Which biaxial strain in the (100) plane gives Al2Cu (I4/mcm) a mean nearest-neighbour distance of 2.506 Å, to within 0.003 Å? Calculations with r2SCAN in the unnamed plane-wave code are used to find out. Consider only -2.4, -1.2, 0, +1.2 and +2.4 %, since runs at any other setting are not possible here.

A first calculation at -2.4 % gives 2.471 Å. With the value too low, the next setting is chosen on the side indicated by the fact that stretching a crystal usually moves its atoms apart. This is -1.2 %, and the result is 2.487 Å. Drawing a straight line through the last two results puts the target near +0.2 %. The closest setting available is 0 %. It gives 2.505 Å. The result is within the tolerance of the target value, so no further run is needed. The search took three runs.

The complete sequence of runs is summarized below.

\begin{tabular}{lr}
\hline
strain (\%) & mean nearest-neighbour distance (Å) \\
\hline
-2.4 & 2.471 \\
-1.2 & 2.487 \\
0 & 2.505 \\
\hline
\end{tabular}